Matching a wanted formation energy within crystals of four elements

The task: find, among 10 crystals of four elements, a crystal whose formation energy is −0.7727 eV/atom within 0.1000 eV/atom. We run LDA in SIESTA, one candidate at a time. Listed below is the known mean atomic mass for each of the candidates.

| candidate | mean atomic mass (u) |
|---|---|
| Ba3CaTa2O9 (P-3m1) | 63.86 |
| NiAuPdSn (P3m1) | 120.20 |
| TiMoCN (P4/mmm) | 42.46 |
| Zn3CdHgS5 (R3m) | 66.94 |
| ZnInPS (R3m) | 60.81 |
| AlGa3In2As6 (P31m) | 76.28 |
| Ti4PdPt3Ge4 (P-43m) | 97.80 |
| ScAuIN (R3m) | 95.71 |
| ZnPbAsP (I2_12_12_1) | 94.62 |
| Sr2RuSnO6 (I4/m) | 49.10 |

Among crystals of four elements, a higher mean atomic mass has mostly gone with a higher formation energy in earlier results. That guides which candidate we try. For Ba3CaTa2O9, the first candidate, the formation energy is −3.5949 eV/atom. Since that is too low, we choose NiAuPdSn, with a higher mean atomic mass of 120.20 u, and obtain 0.0417 eV/atom. Since that is too high, we choose Ti4PdPt3Ge4, with a lower mean atomic mass of 97.80 u, and obtain −0.8211 eV/atom. So this crystal is the one we were looking for.